## Finding a match in change in volume per atom among point defects in crystals that contain tungsten

The goal is to find, among 15 point defects in crystals that contain tungsten, a crystal whose change in volume per atom is 0.85 % to within 0.20 %. The change in volume per atom was computed with PET-OMat-S+D3(BJ) in UPET, candidate by candidate. These are the distance to the site's neighbours values from earlier calculations, one per candidate:

```
candidate	crystal structure	defect	mean distance to neighbours (Å)
W4TeSe7	P3m1	Sb-doped, cell of 36 atoms	2.7447
W2TeSeS2	P3m1	Nb-doped, cell of 24 atoms	2.6028
W3MoSe3S5	Cm	10% P	2.4496
WMo3S8	Pmm2	Re-doped, cell of 24 atoms	2.3929
HfWO5	Cc	Ta-doped, cell of 28 atoms	2.0050
WMo3Se6S2	Cm	Bi-doped, cell of 24 atoms	2.7644
W2Mo3Se7S3	Cm	As-doped, cell of 30 atoms	2.5632
W4Te3Se5	P3m1	Ga-doped, cell of 36 atoms	2.6948
WSeS	P-6m2	Nb-doped, cell of 24 atoms	2.4624
WTeSe	P6_3mc	Mo-doped, −1.5% biaxial strain in the (0001) plane, cell of 24 atoms	2.6206
W3MoSe4S4	P-6m2	8.33% P	2.4378
W2Se3S	P3m1	Bi-doped, cell of 24 atoms	2.8290
WMoTeSe3	P3m1	V-doped, cell of 24 atoms	2.4931
W3MoTe2Se6	Pmm2	As-doped, cell of 24 atoms	2.5688
WSe2	P6_3/mmc	Bi-doped, +2.4% biaxial strain in the (0001) plane, cell of 24 atoms	2.8504
```

The earlier results for point defects in crystals that contain tungsten point to a trend: a larger distance to the site's neighbours mostly goes along with a larger change in volume per atom. That's what guides the choice here.

Starting with W3MoSe3S5 with 10% P, the calculated change in volume per atom is −0.44 %.

Too low means going to a larger distance to the site's neighbours. For Mo-doped WTeSe (distance to the site's neighbours 2.6206 Å) the result is −0.16 %.

That's below the target. Next is Bi-doped WMo3Se6S2, whose distance to the site's neighbours is larger at 2.7644 Å, and it gives 4.86 %.

A straight-line fit to the last two points suggests a distance to the site's neighbours of about 2.6495 Å. That makes Ga-doped W4Te3Se5 (2.6948 Å) the best remaining pick, and it comes out at 0.75 %.

It's within the tolerance, so this is the one. Total: four runs.